Selecting from crystals that contain barium by Debye temperature

The aim is to find, among 12 crystals that contain barium, one with a Debye temperature of 360.73 K (tolerance 8.00 K). Candidates are calculated one by one using PET-OMAD-S in UPET 0.3.1. The table below gives the known mean atomic mass for every candidate.

```
candidate           mean atomic mass (u)
BaSr2Al3Ge3H3 (R3)                 51.20
BaHfInGe2 (Cmmm)                  115.18
BaMg2SbAs (C2/m)                   76.52
Ba3Zr2Te3S4 (I4mm)                 92.12
BaMg2BiAs (C2/m)                   93.97
BaPb3Te4 (Pm-3m)                  158.67
Ba2WMoO8 (I-4)                     56.87
Ba2TiMoO6 (P4/mmm)                 51.45
BaSrTe2 (P4/mmm)                  120.04
Ba3ZnCd2 (P-3m1)                  117.03
Ba2Ge5Sn (Amm2)                    94.56
BaZnAsF (P4/nmm)                   74.16
```

Earlier results for crystals that contain barium show that those with a higher mean atomic mass mostly have a lower Debye temperature, and this guided the choice of candidates. Starting with BaPb3Te4, the calculated Debye temperature is 157.51 K. To bring the value up, a candidate with a lower mean atomic mass is needed. Ba2Ge5Sn, whose mean atomic mass is 94.56 u, gives 203.89 K. The value is below the target, so Ba2TiMoO6 is chosen for its lower mean atomic mass of 51.45 u. Its result is 548.13 K. Draw a straight line through the last two results. It reaches the target near a mean atomic mass of 74.92 u. The closest remaining candidate is BaZnAsF (74.16 u), and it gives 264.58 K. Taking the last two results as points on a straight line places the target at a mean atomic mass near 66.46 u. With 56.87 u, Ba2WMoO8 is the nearest remaining candidate. It gives 271.10 K. The search was closed at this point. Its rule, together with the values found so far, narrows the mean atomic mass of the crystal sought to between 51.45 u and 56.87 u. None of the candidates still untried lies within that range, and the closest result remains Ba2WMoO8's, at 271.10 K.